This part of the data set asks which of 14 crystals that contain tungsten has a formation energy of -0.447 eV/atom, within 0.060 eV/atom. The formation energy is calculated for one candidate at a time with rVV10 in the unnamed code.

Listed below is the volume per atom for each candidate, known from calculations carried out earlier.

| candidate | volume per atom (Å³) |
|---|---|
| WSnSe4 (P3m1) | 24.53 |
| WSn2S6 (P-3m1) | 21.91 |
| TaW3Se2S6 (P3m1) | 19.62 |
| WO2 (fluorite) | 10.26 |
| PtWSe2S2 (C2/m) | 21.33 |
| TaWCN (Pmm2) | 11.00 |
| WTeSe (P-3m1) | 23.93 |
| WTeS (R3m) | 22.22 |
| WMo3Te3Se5 (P3m1) | 23.20 |
| Nb3WTe6Se2 (P3m1) | 26.48 |
| WSn3Te8 (P-6m2) | 31.25 |
| Ta3WTe3Se5 (P3m1) | 24.42 |
| W2Sn2Te3SeS4 (P3m1) | 24.88 |
| WMo3O12 (Pm) | 12.89 |

Earlier results for crystals that contain tungsten show that those with a larger volume per atom mostly have a higher formation energy. This guides the choice of candidates. The search begins with WO2, which gives -1.589 eV/atom. That is below the target. The next candidate therefore has a larger volume per atom: WSn2S6, at 21.91 Å³, which gives -0.462 eV/atom. This crystal fits the search, and no further candidates are needed.